## Search over share of Si replaced by Ge for a chosen mean nearest-neighbour distance of SiPbC2 (P3m1)

Calculations with PBE in CP2K were used to find at which share of Si replaced by Ge the mean nearest-neighbour distance of SiPbC2 (P3m1) came to 2.026 Å, within 0.004 Å. At no setting other than 0, 33.3, 66.7 and 100 % was a run possible.

The run at 33.3 % came first and gave 2.006 Å. With the result too low and no direction yet known, the next run was placed at 100 %. It gave 2.080 Å. The straight line through the two most recent results crossed the target near 51 %. At 66.7 %, the nearest available setting, the result was 2.024 Å. With this value inside the tolerance, the search was complete after three runs.